Tuning the mean nearest-neighbour distance of Cd2SnO4 (Pbam) through the share of Cd replaced by Zn

Using VASP 6.6.1 with PBEsol, we search for the share of Cd replaced by Zn at which the mean nearest-neighbour distance of Cd2SnO4 (Pbam) comes to 2.1134 Å within 0.0090 Å. The choice is restricted to the settings 0, 25, 50, 75 and 100 %, since runs are possible at these values only.

At 100 %, the starting point, the result is 1.9549 Å. With the first run already at an end of the range and its value too low, there was just one direction left to go. Moving that way to 75 % gave 1.9977 Å. A linear estimate from the last two results puts the target near 7 %. We therefore run at 0 %, the closest available setting, and obtain 2.1364 Å.

The target lies between the results at 0 % and 75 %, so we try 50 %, which lies between them. It gives 2.0663 Å. A linear estimate through the two most recent results points to about 16 %. At 25 %, the nearest setting available, we get 2.1125 Å. That is within the tolerance, so the search stops here.